**Locating the biaxial strain in the (010) plane at which CaMgH4 (P2_1/m) attains a given minimum direct gap**

A series of WC calculations in GPAW was undertaken to establish the biaxial strain in the (010) plane at which the minimum direct gap of CaMgH4 (P2_1/m) lies within 0.005 eV of 2.963 eV. Before the present calculations, PBE had been used to relax the crystal structures. The available settings are limited to -2.25, -1.5, -0.75 and 0 %, and calculations at intermediate values are not possible.

The initial run was made at 0 % and produced 2.997 eV. The first run used the setting at one end of the range, and its value came out too high. That leaves only the settings on one side, so −1.5 % is tried next. It gives 2.928 eV. A linear estimate from the last two results places the target at about −0.74 %. The run was made at −0.75 %, the closest setting available, and yielded 2.962 eV. The search is therefore complete, having required three runs in total.

For reference, all runs reported so far are summarised in the table below, in order of execution.

```
strain (%)  minimum direct gap (eV)
0                             2.997
−1.5                          2.928
−0.75                         2.962
```